The question was at which pressure the density of TaSbS4 (Cm) comes to 6.12 g/cm³, within 0.02 g/cm³. We answered it with LDA calculations in SIESTA. The calculations are limited to 0, 1.5, 3 and 4.5 GPa.

The initial run at 0 GPa resulted in 5.79 g/cm³. So far the result is too low. It is known that pressure raises the density. The search therefore moves to 3 GPa. There the value is 6.13 g/cm³. This lies within the tolerance of the target value. No further runs are needed.